# Which of the crystals that contain magnesium has the formation energy we want

The question was which of 11 crystals that contain magnesium comes to a formation energy of −0.78 eV/atom, within 0.08 eV/atom. I calculated the formation energy one candidate at a time with PBE in VASP. The table below lists the mean nearest-neighbour distance of each candidate, taken from earlier calculations.

```
candidate           mean nearest-neighbour distance (Å)
Mg2Sc (I4_1/amd)                                   3.07
Mg2InN (Cmcm)                                      2.34
MgRuO3 (R3c)                                       2.00
BaNa2MgP2O8 (P-3)                                  1.81
Mg3Zn4Se5S2 (R3m)                                  2.47
Mg6InSn (P4/mmm)                                   3.17
MgSnO3 (R-3)                                       2.06
Mg2Cd2HgSe5 (P3m1)                                 2.64
Mg2Cd2SeS3 (Cmmm)                                  2.71
Mg4Cd2Te3Se2S (Cm)                                 2.64
Mg4CuBi2Sb3 (Pm)                                   2.79
```

For crystals that contain magnesium, earlier results show the mean nearest-neighbour distance and formation energy mostly rise together: where the mean nearest-neighbour distance is larger, the formation energy is mostly higher as well. That guided the choice. The first candidate was Mg3Zn4Se5S2, with a formation energy of −0.96 eV/atom. To bring the value up, the next candidate needed a larger mean nearest-neighbour distance, so I took Mg2Cd2HgSe5 (2.64 Å), which gave −0.78 eV/atom. That matches −0.78 eV/atom, so this crystal is the one the search was after.